The task is to find the strain along [001] under uniaxial stress at which ZrHf2SnO8 (P1) has a band gap of 4.26 eV, to within 0.01 eV. The calculations use r2SCAN in VASP. For this question, results exist at 0, +0.8, +1.6 and +2.4 % only.

The first run, at 0 %, gives 4.21 eV.
Run one used an extreme setting and fell short of the target. With only one direction left to try, +0.8 % came next and gave 4.26 eV.
This is within the tolerance, so the search ends here.